The search covers 14 crystals of space group Pm, looking for a density of 4.0 g/cm³ with a tolerance of 0.1 g/cm³. Each candidate is calculated separately with PET-OMAD-S+D3(BJ) in UPET.

Known values of mean atomic mass for the candidates are as follows.

```
candidate    mean atomic mass (u)
In6SbAs4P                   95.11
HfSi5N8                     30.78
Si5GeN8                     23.22
AlInAsP                     61.92
ZrHf3Pb4S12                 92.01
Si5SnN8                     26.51
Mo4TeSe4S3                  76.96
Y3AlGa3InN8                 45.61
Si5PbN8                     32.83
MgZn2CdSe4                  72.92
WMoTeSe2S                   99.57
GeSn5N8                     55.59
CrTeO6                      34.45
Al7BN8                      19.48
```

Earlier results for crystals of space group Pm show that those with a higher mean atomic mass mostly have a higher density, and this guides the choice of candidates.

For Mo4TeSe4S3, the first candidate, the result is 7.0 g/cm³.

With the result above the target, the search moves to a lower mean atomic mass and takes Si5GeN8 (23.22 u), which gives 3.6 g/cm³.

A linear estimate from the last two results places the target near a mean atomic mass of 29.54 u. The closest remaining candidate is HfSi5N8 (30.78 u), which yields 4.5 g/cm³.

Joining the last two points by a straight line gives about 26.58 u as the mean atomic mass for the target. Among those left, Si5SnN8 at 26.51 u is nearest, with a result of 4.0 g/cm³.

The search therefore ends here, with this crystal as the one sought.